A crystal with a wanted effective hole mass among crystals of space group R-3m

Suppose an effective hole mass of 0.88 mₑ is required, within 0.05 mₑ. Which of 10 crystals of space group R-3m provides it? We calculate candidates one at a time, using SIESTA with PBEsol. All geometries come from an earlier relaxation with r2SCAN.

The band gap of each candidate is known from earlier calculations and is listed in the table below.

```
candidate  band gap (eV)
HgPb3Se4            0.48
Ba2HgB2O6           1.84
ZrHfO4              3.36
Sc4InN5             0.40
Y4InN5              0.63
Mg6ZnO7             3.56
TaCuN2              0.46
TaAgN2              0.75
Mg3Zn2O5            2.92
K4CdAs2             0.65
```

Here we rely on earlier results for crystals of space group R-3m, in which a larger band gap mostly goes together with a larger effective hole mass.

Starting with Mg6ZnO7, the calculation gives an effective hole mass of 1.58 mₑ.

To bring the value down, Ba2HgB2O6 is calculated (band gap 1.84 eV, smaller): 1.39 mₑ.

To bring the result down, the search picks a crystal with a smaller band gap: TaAgN2 (0.75 eV). It gives 0.32 mₑ.

After three runs, the search stops. Given the results and the guiding rule, the wanted crystal should have a band gap between 0.75 eV and 1.84 eV, yet no candidate still untried lies in that range. Of all the crystals computed, Ba2HgB2O6 came closest, with 1.39 mₑ.